A density of 6.026 g/cm³, within 0.200 g/cm³, is the target for a search among 12 crystals of four elements. Each candidate is calculated in turn with PBEsol in VASP 6.6.1.

Each candidate is listed below with its known mean atomic mass.

| candidate | mean atomic mass (u) |
|---|---|
| Tl6SiGeF14 (Cmmm) | 72.4 |
| HfTaNbSi3 (I4mm) | 89.4 |
| HfAl2MoO8 (Cm) | 38.0 |
| V2InTlO6 (R3) | 51.7 |
| YSc2Al3N6 (Amm2) | 28.7 |
| Zr2InNiAu (Cmmm) | 110.6 |
| Sr2CrCoO6 (P4/mmm) | 38.2 |
| Zr2TiNbN4 (Pmmm) | 47.4 |
| Mg3Zn5Se4S4 (Pm) | 52.7 |
| Ga3In2B3N8 (Pm) | 36.5 |
| Zr2Ti2VN5 (R-3m) | 39.9 |
| Ni2Ru5Si2Ge2 (P3m1) | 74.9 |

For crystals of four elements, earlier results indicate that the density is mostly higher where the mean atomic mass is higher. Candidates are chosen accordingly.

The density of Zr2Ti2VN5, taken first, comes out as 6.545 g/cm³. A lower mean atomic mass is sought because the last value is too high. The candidate Ga3In2B3N8 (36.5 u) is taken and gives 6.037 g/cm³. This result is close enough to 6.026 g/cm³, and the crystal is taken as the one sought. In total, two runs were made.